Goal: a c-axis product of resistivity and mean free path of 8.876 ×10⁻¹⁶ Ω m² for MoP (WC type), within 0.004 ×10⁻¹⁶ Ω m², by tuning the pressure. Calculations: PBEsol in VASP. My runs have to be done at one of 0, 1.5, 3 and 4.5 GPa.

First setting tried: 3 GPa. Result: 8.898 ×10⁻¹⁶ Ω m². The value is above the target. To find out which way to move, I ran 4.5 GPa, which gives 8.875 ×10⁻¹⁶ Ω m². That matches 8.876 ×10⁻¹⁶ Ω m² within tolerance. Done.